**LaH2F (P6/mmm): share of La replaced by Y required for a given lattice parameter c**

The share of La replaced by Y at which the lattice parameter c of LaH2F (P6/mmm) equals 4.5011 Å, to within 0.0100 Å, is found by calculations in SevenNet with SevenNet-l3i5. The set of settings for which results can be obtained is limited to 0, 33.3, 66.7 and 100 %.

Starting at 100 % gives 4.4278 Å.
The first run lies at a limit of the range, and its result is too low. Only one direction is left. The run at 33.3 % gives 4.5814 Å.
A straight line through the last two runs reaches the target at about 68 %. The nearest available setting is 66.7 %, which gives 4.5028 Å.
The result lies within the tolerance, and the search stops here, after three runs.